# Searching crystals that contain potassium for a target bulk modulus

Among 15 crystals that contain potassium, I wanted one with a bulk modulus of 18 GPa, to within 1 GPa. The bulk modulus was calculated with PBE in Quantum ESPRESSO for one candidate at a time.

The table below gives the formation energy of each candidate, taken from earlier calculations.

```
candidate  structure  formation energy (eV/atom)
KTlCl2         P-3m1                      -1.502
RbKCd2F6       Fm-3m                      -2.425
KTlBr2         P-3m1                      -1.379
CsKGaAgF6      F-43m                      -2.417
KTlI2          P-3m1                      -1.172
KLi2AgF4         I-4                      -2.357
K2LiAlF6       Fm-3m                      -3.196
KSrBr3        P4/mbm                      -2.056
KYF4            R-3m                      -3.709
CsK3Br4        Im-3m                      -1.769
Cs3KBr4        Im-3m                      -1.812
K2AlAgCl6      Fm-3m                      -1.523
K5ICl4        P4/mmm                      -1.774
CsK3F4         Pm-3m                      -2.656
KAgSiF6        F-43m                      -2.647
```

Earlier results for crystals that contain potassium show that those with a higher formation energy mostly have a lower bulk modulus. I used this to guide the choice.

I started with KAgSiF6, which gives 39 GPa. To bring the value down I chose CsK3Br4, with a higher formation energy (-1.769 eV/atom). It gives 14 GPa. By a straight line through the two latest results, the target lies near a formation energy of -1.909 eV/atom. So next is Cs3KBr4, at -1.812 eV/atom: 13 GPa. Cs3KBr4 did not follow the rule of thumb and moved away from the target, so formation energy alone does not decide it. The search goes on. To bring the value up I chose KSrBr3, with a lower formation energy (-2.056 eV/atom). It gives 17 GPa. With 17 GPa, KSrBr3 reaches the target of 18 GPa. I needed four runs.